Which of 12 films that contain indium has an ionisation energy of 6.105 eV, within 0.060 eV? To answer this, I calculated the ionisation energy of one candidate after another with PBEsol in VASP.

The table below gives the band gap of every candidate, taken from earlier calculations.

```
candidate,crystal structure,film,band gap (eV)
ScZnInO4(11-20),R3m,8.5 Å,1.87
AlIn4Sb2P3(11-20),R3m,8.6 Å,1.00
AlInBSb3(010),Cm,8.3 Å,0.25
AlInO3(10-10),P6_3/mmc,5.6 Å,1.54
ScInO3(100),C2/m,5.7 Å,1.95
ScGa2InN4(010),–,"12 Å, Sc at the surface",1.02
InCuTe2(110),I-42d,8.7 Å,0.79
GaIn2As2N(100),Imm2,7.7 Å,0.79
InAgCl2(001),–,"9 Å, Ag at the surface",1.99
Ga3In2As5(010),Cm,8.2 Å,0.97
Al2In3SbAs4(010),Cm,8.5 Å,1.00
AlIn4As3P2(100),C2,9.4 Å,0.92
```

Among films that contain indium, a larger band gap has mostly gone with a higher ionisation energy in earlier results, and I chose candidates accordingly.

The ionisation energy of AlIn4As3P2(100), the first candidate, is 4.455 eV. Because this is too low, I picked ScInO3(100) next, with a larger band gap (1.95 eV). The calculation yields 6.154 eV. That is within the tolerance of the target, and I stopped the search at this crystal.